The aim is to find the biaxial strain in its plane at which WMoS4 (single layer) has a minimum direct gap of 2.41 eV to within 0.02 eV. Each run is a GLLB-SC calculation in GPAW. Before these calculations, the structures were relaxed with LDA. The accessible settings are limited to 0, +0.75, +1.5 and +2.25 %.

The first run, at 0 %, gives 2.53 eV.

Too high a value from the first run, made at the outermost setting, leaves one side to search. Running +0.75 % next yields 2.42 eV. This meets the target within the tolerance, which ends the search.